### Search over biaxial strain in the (001) plane for a target strain normal to the plane in FeN (zinc blende)

The aim is to find the biaxial strain in the (001) plane that brings the strain normal to the plane of FeN (zinc blende) to 1.92 %, within 0.40 %. We answer this with PBEsol in Quantum ESPRESSO. The available settings are limited to -2.4, -1.2, +1.2 and +2.4 %.

At +1.2 %, the first calculation yields -1.72 %.

The current value is too low. Since a crystal that is stretched in a plane usually gets thinner across it, the next run uses -2.4 % and gives 3.73 %.

A linear estimate from the last two runs places the target near -1.2 %. We run the closest available setting, -1.2 %, and obtain 1.85 %.

This lies within the tolerance of the target, and the search ends here.